The strain along [001] under uniaxial stress at which the band gap of Ge4Se3S (Pm) reaches 0.76 eV, within 0.01 eV, is sought by calculations with rev-vdW-DF2 in VASP. No settings other than -1, -0.5, 0, +0.5 and +1 % were considered in the runs.

The search is started at +1 %, which gives 0.70 eV. The first run was made at the extreme setting and gave a value that is too low, so only settings on one side remain. The next run, at 0 %, gives 0.76 eV. The target is thus met within the tolerance after two runs.